**Screening crystals that contain aluminium for a target effective electron mass**

One at a time, candidates from 9 crystals that contain aluminium are calculated with PBE in SIESTA, until one shows an effective electron mass of 0.26 mₑ within 0.01 mₑ.

The table below lists the minimum direct gap of every candidate, taken from earlier calculations.

```json
[
  {"candidate": "AlGaIn2O6", "structure": "P-6m2", "minimum direct gap (eV)": 1.74},
  {"candidate": "AlGaInAs3", "structure": "Imm2", "minimum direct gap (eV)": 0.40},
  {"candidate": "LiMgAlF6", "structure": "P-31c", "minimum direct gap (eV)": 7.48},
  {"candidate": "LaYAl2O6", "structure": "P-3m1", "minimum direct gap (eV)": 3.62},
  {"candidate": "AlGaIn2O6", "structure": "Cm", "minimum direct gap (eV)": 1.69},
  {"candidate": "Y2AlGaO6", "structure": "P-6m2", "minimum direct gap (eV)": 3.01},
  {"candidate": "YAlAsP", "structure": "R3m", "minimum direct gap (eV)": 1.56},
  {"candidate": "Al2In3BN6", "structure": "Cm", "minimum direct gap (eV)": 0.95},
  {"candidate": "ScAl2In3N6", "structure": "Cm", "minimum direct gap (eV)": 1.27}
]
```

The choice is guided by a trend seen in earlier results for crystals that contain aluminium: those with a larger minimum direct gap mostly show a larger effective electron mass.

First, AlGaIn2O6 (Cm) is calculated. Its effective electron mass is 0.19 mₑ.

To bring the value up, a crystal with a larger minimum direct gap is chosen: Y2AlGaO6, at 3.01 eV. It gives 0.45 mₑ.

A linear estimate places the target at a minimum direct gap of about 2.05 eV. The nearest candidate still available is AlGaIn2O6 (P-6m2), with 1.74 eV, and its result is 0.21 mₑ.

The search ended without a match. Judging by the results so far and the rule that guided the search, the wanted crystal should have a minimum direct gap between 1.74 eV and 3.01 eV, but none of the untried candidates falls in that range. The closest result was that of AlGaIn2O6 (P-6m2), at 0.21 mₑ.